Find, with PBEsol in SIESTA 5.4.2, the biaxial strain in the (100) plane that gives Sc3In2N5 (Immm) a minimum direct gap of 1.03 eV within 0.03 eV. The calculations can be run at -1.5, 0, +1.5 and +3 % and at no other setting.

The first run, at 0 %, gives 0.98 eV. The value falls short of the target. A second run at +1.5 %, to find the direction, gives 0.84 eV. That went the wrong way, so -1.5 % is tried instead and gives 1.11 eV. The search ends without a match. The results for -1.5 % and 0 % enclose 1.03 eV, yet both miss the tolerance, 0 % being closer with 0.98 eV. A straight line gives about -0.6 %.